**A worked search: minimum direct gap across crystals that contain sulfur**

This example shows how to search 12 crystals that contain sulfur for a minimum direct gap of 1.45 eV, to within 0.07 eV, by calculating the minimum direct gap of one candidate at a time with HSE06 in the unnamed plane-wave code. Before these calculations, the crystal structures were relaxed with a different method, PBE+D3(BJ). The table below lists the mean atomic mass of each candidate, which is already known.

\begin{tabular}{lr}
\hline
candidate & mean atomic mass (u) \\
\hline
Bi4Te3S3 (P2/m) & 131.5 \\
SnS2 (CdI2 type) & 60.9 \\
WS2 (P6\_3/mmc) & 82.7 \\
MoSeS (P-6m2) & 69.0 \\
Hf2Se3S (P3m1) & 104.3 \\
Sb2S3 (C2/m) & 67.9 \\
GaS (P6\_3/mmc) & 50.9 \\
GaTlS2 (P-6m2) & 84.6 \\
GaInSeS (P-6m2) & 73.9 \\
GaTlSeS (P-6m2) & 96.3 \\
ZrSnS4 (P2/m) & 56.4 \\
Hf2SeS3 (P3m1) & 88.7 \\
\hline
\end{tabular}

Earlier results for crystals that contain sulfur show that those with a higher mean atomic mass mostly have a smaller minimum direct gap. We use this to guide our choice. The search starts with GaTlSeS, for which we obtain 0.85 eV. Too low. Following the rule of thumb, we move to a lower mean atomic mass and try GaInSeS (73.9 u), which gives 1.43 eV. That is close enough to the target of 1.45 eV, so the search ends with this crystal.